I used optB88-vdW in VASP to find which of 9 crystals of space group I4/m reaches a density of states near the Fermi level of 0.273 states/eV per atom. The tolerance was 0.007 states/eV per atom, and each run covered one candidate. The geometries come from an earlier relaxation with PBEsol. That is not the method behind the values here.

The candidates and their known mean atomic mass:

```
candidate  mean atomic mass (u)
Sr2RuSnO6                    49
Sr2HfRuO6                    55
Sr2TiNbO6                    41
Li4InH4                      16
Li4BiH4                      27
Sr2HfTaO6                    63
Sr2ZrRuO6                    46
Li4GaH4                      11
Li4RhH4                      15
```

Among crystals of space group I4/m, a higher mean atomic mass mostly goes with a higher density of states near the Fermi level. That is what earlier results show. It guided my choice here.

Li4InH4 came first. Its density of states near the Fermi level is 0.101 states/eV per atom. This falls short. Sr2TiNbO6 has a higher mean atomic mass, 41 u, so I tried it next. It gives 0.217 states/eV per atom. A straight line through the last two points suggests a mean atomic mass of about 53 u. So I took Sr2HfRuO6, at 55 u, the closest remaining match. That gives 0.277 states/eV per atom. That matches the target of 0.273 states/eV per atom. The search ends with this crystal, after three runs.